### Selecting from films that contain silicon by work function

Which of 10 films that contain silicon has a work function of 4.035 eV, to within 0.030 eV? Each candidate is calculated in turn with PBEsol in the unnamed code. Each candidate's mean nearest-neighbour distance is already known from earlier work and is given in the table below.

```
candidate,crystal structure,film,mean nearest-neighbour distance (Å)
TiNiSi(001),Pnma,7.0 Å,2.37
CaZrCo4Si4(010),C2/m,7.6 Å,2.34
ZrHfSi2(100),Pmn2_1,7.5 Å,2.53
HfNi2Si2(100),I4/mmm,3.7 Å,2.31
Y2Al3SiSn(010),Cm,6.2 Å,2.73
SiGe2Pb(010),Pmn2_1,8.5 Å,2.45
Ni2SiGe(100),P2_1,13.7 Å,2.34
MnSi(001),P2_13,11.2 Å,2.30
NiPdSiGe(100),Pmn2_1,5.1 Å,2.31
Si2Ge2SnPbN8(100),–,"14 Å, Pb at the surface",1.82
```

Among films that contain silicon, a larger mean nearest-neighbour distance has mostly gone with a smaller work function in earlier results. The search uses this to pick the next candidate.

First, HfNi2Si2(100) is calculated: 4.490 eV. Too high, so ZrHfSi2(100) is chosen next for its larger mean nearest-neighbour distance of 2.53 Å. Its result is 3.629 eV. On a linear estimate, the target corresponds to a mean nearest-neighbour distance near 2.43 Å. Among the remaining crystals SiGe2Pb(010) is closest, at 2.45 Å, and its result is 3.973 eV. Drawing a straight line through the two latest results gives a mean nearest-neighbour distance of about 2.44 Å. TiNiSi(001), with 2.37 Å, is the nearest of those remaining and gives 4.028 eV. The search is complete after four runs, as this is the crystal sought.